# Minimum direct gap of ZrO2 (P4_2/nmc) versus biaxial strain in the (001) plane: search for a target value

Target: a minimum direct gap of 3.56 eV for ZrO2 (P4_2/nmc), within 0.04 eV. The biaxial strain in the (001) plane is varied, and each run is calculated with PBE in VASP 6.6.1. Runs can be made at -3, -1.5, 0, +1.5 and +3 % and at no other settings.

The first run, at 0 %, gives 4.11 eV. Since the value is too high and one point gives no direction, −3 % is tried next, giving 4.32 eV. That step led away from the target. Reversing to +3 % gives 3.56 eV. This satisfies the target within tolerance, and the search ends.